# A search of crystals that contain sodium for a given Debye temperature

Which of 10 crystals that contain sodium reaches a Debye temperature of 245 K, within 20 K? Candidates are calculated one after another with SevenNet-l3i5 in SevenNet 0.13.0.

Candidates and their mean atomic mass, known beforehand:

```
candidate           structure  mean atomic mass (u)
Na2TaNbO6                  Pm                 41.58
NaYSi2O6               P4/mmm                 26.41
NaAuO                  P4/mmm                 78.65
Ba3Na3Bi2P                P-6                103.32
NaYGe2O6               P4/mmm                 35.31
Na4SiGeS4O2                Cm                 29.41
NaMgF3       cubic perovskite                 20.86
NaTaP2                   R-3m                 66.47
NaYSn2O6               P4/mmm                 44.53
NaLaSi2O6              P4/mmm                 31.41
```

Earlier results for crystals that contain sodium mostly pair a higher mean atomic mass with a lower Debye temperature. The next candidate is chosen on that basis.

Na4SiGeS4O2 is calculated first and gives 292 K.

To bring the value down, NaYGe2O6 (mean atomic mass 35.31 u, so higher) is tried: 646 K.

NaYGe2O6 does not follow the rule of thumb. Its result moved away from the target, so mean atomic mass alone does not decide. NaAuO follows, chosen for its higher mean atomic mass of 78.65 u. Result: 238 K.

The target is met within the tolerance, and this crystal ends the search.